The biaxial strain in the (010) plane at which the in-plane stress of CuHg3S4 (Pmm2) equals −1.7 GPa within 0.2 GPa is sought. Calculations are carried out with PET-OMAD-S in UPET. Runs are possible at the following settings only: -2, -1, +1 and +2 %.

At +2 %, a value of 1.7 GPa is obtained in the first run. So far the result is too high. It is known that more stretching needs more tensile stress. The search is therefore moved to −1 %, and −0.9 GPa is obtained. The last two runs are joined by a straight line, which meets the target at roughly −1.9 %. A run at −2 %, the nearest available setting, yields −1.6 GPa. This is within the tolerance around the target of −1.7 GPa, and the search is ended after three runs.